## Search over biaxial strain in the (001) plane for a set volume per atom of Hf3TiO8 (Immm)

The task is to find the biaxial strain in the (001) plane for which the volume per atom of Hf3TiO8 (Immm) equals 12.29 Å³, allowing 0.02 Å³. Runs are done with PET-OMAD-S in UPET 0.3.1. The available settings are 0, +0.75, +1.5 and +2.25 %. No runs are possible between or beyond them.

Run 1, at +1.5 %, gives 12.14 Å³. As the value is too low and stretching a crystal usually gives it more volume, the search moves to +2.25 %. This gives 12.29 Å³. This is close enough to 12.29 Å³, so the search ends here, after two runs.